For Al2Cu (I4/mcm), we look for the pressure that brings the elastic constant C13 to 84.7 GPa, allowing a tolerance of 0.9 GPa. Each run is a calculation with PBEsol in VASP. It is worth stating the constraint explicitly: the only settings available for runs are 0, 1.5, 3 and 6 GPa.

The first calculation is done at 0 GPa. It gives 66.1 GPa. The first run used a setting at one end of the available range, and its value came out too low. Only settings on one side remain, so the next run uses 1.5 GPa. It gives 70.9 GPa. Treating the last two runs as lying on a straight line, the target falls at about 5.8 GPa. At 6 GPa, the nearest available setting, we find 84.6 GPa. This is within the tolerance, and the search is complete after three runs.